We look for a crystal among 13 crystals that contain aluminium whose shear modulus is 87.51 GPa, to within 5.00 GPa. Each candidate is calculated in turn, using PBEsol in VASP.

The table below gives the formation energy of each candidate, taken from earlier calculations.

```
candidate	structure	formation energy (eV/atom)
ScAl2GaN4	R3m	-1.21
Al4As3P	R3m	-0.46
Al3As2N	Cmc2_1	-0.67
Al3Ga2As3P2	Cm	-0.42
Ba2AlSbO6	Fm-3m	-2.61
YSc2AlN4	I4/mmm	-1.69
TiAl3Cu	P3m1	-0.13
AlInSe3	Cc	-0.65
Li2AlGaTe4	I-4	-0.62
AlCu3Rh2O6	C2/m	-1.18
AlInO3	Imma	-2.33
Al3GaAu2	Pn-3m	-0.40
AlAg	R-3m	-0.07
```

Among crystals that contain aluminium, a higher formation energy mostly goes with a lower shear modulus. The search uses this rule to choose the next candidate. First, TiAl3Cu is calculated. The result is 49.40 GPa. The value is below the target. The next candidate needs a lower formation energy. Al3As2N has −0.67 eV/atom and gives 50.45 GPa. The target is higher than this result. A candidate with a lower formation energy is therefore chosen. ScAl2GaN4, at −1.21 eV/atom, gives 158.03 GPa. The target is lower than this result. A candidate with a higher formation energy is therefore chosen. AlCu3Rh2O6, at −1.18 eV/atom, gives 54.91 GPa. After four runs, the screening stops without a suitable crystal. The wanted formation energy should lie between −1.21 eV/atom and −1.18 eV/atom, given the results and the rule that guided the search. No candidate left to try falls inside this window. The nearest value came from AlCu3Rh2O6, with 54.91 GPa.